I ran PBEsol in the unnamed plane-wave code to find the biaxial strain in the (001) plane at which Al7Ni (C2/m) reaches a density of 3.433 g/cm³. The tolerance was 0.006 g/cm³. The runs are limited to -2.25, -1.5, -0.75 and 0 %.

The first run, at 0 %, gives 3.421 g/cm³.

Right now the value is too low. Since stretching a crystal usually lowers its density, I moved to -0.75 %. The value there is 3.452 g/cm³. I ran out of settings to try. The target of 3.433 g/cm³ is bracketed by -0.75 % and 0 %, which sit next to each other. Neither result is close enough. The best available is 0 %, at 3.421 g/cm³. Drawing a straight line between the two results, the target would fall at about -0.29 %.